The task here is to find, among 9 crystals of space group Pa-3 that contain selenium, a crystal whose minimum optical phonon frequency is 34.16 cm⁻¹ within 3.00 cm⁻¹. Each candidate is calculated in turn with PBEsol in VASP 6.6.1.

As a starting point, earlier calculations supply the mean nearest-neighbour distance of each candidate, summarised below.

| candidate | mean nearest-neighbour distance (Å) |
|---|---|
| NiSe2 | 2.4159 |
| MgSe2 | 2.4921 |
| CoSe2 | 2.3694 |
| OsSe2 | 2.4687 |
| PdSe2 | 2.4920 |
| RuSe2 | 2.4608 |
| FeSe2 | 2.3585 |
| CuSe2 | 2.4182 |
| CdSe2 | 2.5181 |

The search is guided by a trend seen in earlier results for crystals of space group Pa-3 that contain selenium, namely that those with a larger mean nearest-neighbour distance mostly have a lower minimum optical phonon frequency. Our first calculation is for MgSe2, and the result is 71.04 cm⁻¹. This is too high, so the next candidate should have a larger mean nearest-neighbour distance. We take CdSe2, with a mean nearest-neighbour distance of 2.5181 Å, and obtain 36.05 cm⁻¹. With this value inside the tolerance, the search is complete after two runs, and this crystal is the one sought.